Using Tersoff in LAMMPS, I searched for the biaxial strain in the (0001) plane at which SiGe3 (P3m1) has a strain normal to the plane of −0.61 %, to within 0.06 %. The available runs cover -1.5, -0.75, +0.75 and +1.5 % and nothing in between.

The first run, at −1.5 %, gives 0.65 %. At this point the value was too high, and it is known that a crystal that is stretched in a plane usually gets thinner across it. Following that, I tried −0.75 %, which gave 0.32 %. A linear estimate gives about +1.36 %. The nearest available setting is +1.5 %, and there the value is −0.59 %. This lies close enough to the target of −0.61 %, and I stopped after three runs.